This example searches among 17 crystals that contain sulfur. The goal is a maximum zone-centre phonon frequency without LO shift of 265 cm⁻¹, within 20 cm⁻¹. Each run calculates one candidate with PET-OMAD-S in UPET 0.3.1.

The mean atomic mass is known in advance for each crystal. Here are the values.

```
candidate	structure	mean atomic mass (u)
MgCd2S3	Imm2	58
VGaS4	Cmmm	41
Pb3Te2S	P-3m1	151
InS	I4/mcm	73
ScAgTeS	Pmm2	78
Mg3Cd4Se5S2	R3m	70
ZrSO	P2_13	46
BeCd3Se2S2	P3m1	71
Zn5Te2SeS2	I-4m2	73
ZnPbS2	I4/mcm	84
WPbS4	I4_1/a	87
Ba5Se4S	Immm	103
Sn5Pb5Te4S6	Cm	117
Cd4TeSe2S	P3m1	96
MgPb2S3	P-3m1	89
Mg2PbSe2S	Cmc2_1	74
Cd6SeS5	P-3m1	76
```

Earlier results for crystals that contain sulfur show that those with a higher mean atomic mass mostly have a lower maximum zone-centre phonon frequency without LO shift. We use this to choose the next candidate.

The first candidate is InS. Its maximum zone-centre phonon frequency without LO shift comes out as 330 cm⁻¹. Too high. We move to a higher mean atomic mass and choose MgPb2S3 (89 u). This gives 299 cm⁻¹. A straight line through the last two results puts the target at a mean atomic mass of about 107 u. Of the crystals left, Ba5Se4S comes nearest, with 103 u. It gives 188 cm⁻¹. Draw a straight line through the last two points. It meets the target near a mean atomic mass of 93 u. The closest remaining candidate is Cd4TeSe2S (96 u). The result is 266 cm⁻¹. Done. Cd4TeSe2S gives 266 cm⁻¹, which meets the target of 265 cm⁻¹.